This section describes a search among 12 crystals that contain boron for an effective hole mass of 0.316 mₑ, with a tolerance of 0.020 mₑ. Calculations are performed with PBE in FLEUR MaX-R8.1, one candidate at a time. Relaxed structures from PBEsol served as input for the calculations reported here. Values of minimum direct gap from earlier calculations are given for each candidate in the following table.

| candidate | minimum direct gap (eV) |
|---|---|
| GaBSbP (P3m1) | 0.9 |
| B2PN (P-4m2) | 0.4 |
| Sc2InBN4 (R-3m) | 2.0 |
| InBN2 (P-4m2) | 0.8 |
| AlB2PN2 (I-4m2) | 1.2 |
| GaB2P3 (I-4m2) | 0.5 |
| ScInBN3 (P3m1) | 1.5 |
| Ga2BP3 (P3m1) | 0.9 |
| BN (wurtzite) | 8.3 |
| GaBP2 (R3m) | 1.2 |
| GaB2PN2 (I-4m2) | 0.9 |
| Al3BN4 (P-43m) | 3.4 |

In earlier results for crystals that contain boron, the effective hole mass is mostly larger when the minimum direct gap is larger. The selection of candidates is based on this. The first candidate is AlB2PN2, for which an effective hole mass of 0.383 mₑ is obtained. A smaller minimum direct gap is sought in the next candidate because the last result lies above the target. This leads to GaB2P3, with 0.5 eV, which gives 0.257 mₑ. From the last two results, a linear estimate points to a minimum direct gap of roughly 0.8 eV. Among those left, InBN2 is closest with 0.8 eV. It returns 0.308 mₑ. The search ends here, since this crystal reaches the target of 0.316 mₑ within the tolerance after three runs.